At what biaxial strain in the (0001) plane does HfSnO3 (R-3) have a strain normal to the plane of -2.029 %, within 0.400 %? This is determined by calculation, using rev-vdW-DF2 in VASP. Only the settings -3, -1.5, +1.5 and +3 % are available for calculation.

Starting at -3 %, the value obtained is 3.441 %. The result stands too high, and a crystal that is stretched in a plane usually gets thinner across it. On that basis +1.5 % is chosen next and gives -1.977 %. That lies within tolerance, and no further runs are needed.